The aim is to find, among 15 crystals that contain arsenic, one with a band gap of 0.33 eV within 0.08 eV. Candidates are calculated one by one using HSE03 in VASP. The geometries used here were obtained from an earlier relaxation with PBE. The mean atomic mass of each candidate is already known and is listed below.

```
candidate  structure  mean atomic mass (u)
InSbAsP         Pmm2                 85.62
AlGaSbAs        Pmm2                 73.35
In4SbAs2P      P-42m                 95.23
Al2AsP          P3m1                 39.96
Ga3AlAs4        Amm2                 66.98
Al4As3P           Cm                 45.46
In4As3P           Cm                 89.38
InAs            Pmmn                 94.87
GaInAsP           Cm                 72.61
GaAl3As4         R3m                 56.29
AlInSbAs         R3m                 84.62
Al3As2P         P3m1                 43.63
Ga3InAs4          Cm                 77.96
Al3SbAs2        P3m1                 58.76
Ga4As3P           Cm                 66.83
```

The choice of candidate is guided by earlier results for crystals that contain arsenic: in these, the mean atomic mass and band gap mostly move in opposite directions, so a higher mean atomic mass points to a smaller band gap.

The first candidate is Ga4As3P, with a calculated band gap of 1.18 eV. Too high. The next choice is InSbAsP, whose mean atomic mass of 85.62 u is higher, and it yields 0.00 eV. Linear estimate for the mean atomic mass at the target: about 80.37 u. Nearest remaining candidate: Ga3InAs4, at 77.96 u, giving 0.30 eV. That matches the target within the tolerance, and the search stops.